Search for the pressure that gives TiSnS4 (Imma) the wanted lattice parameter a

Calculations with PBEsol (VASP) were used to establish which pressure brings the lattice parameter a of TiSnS4 (Imma) to 6.77 Å, with a tolerance of 0.01 Å. Only the settings 0, 1, 2, 3 and 4 GPa were accessible in the calculations.

The search begins at 1 GPa, where the result is 6.81 Å. The value obtained so far is too high. Since pressure usually shortens the lattice parameters, the next run uses 2 GPa, which gives 6.77 Å. The result meets the target of 6.77 Å within the tolerance, which ends the search.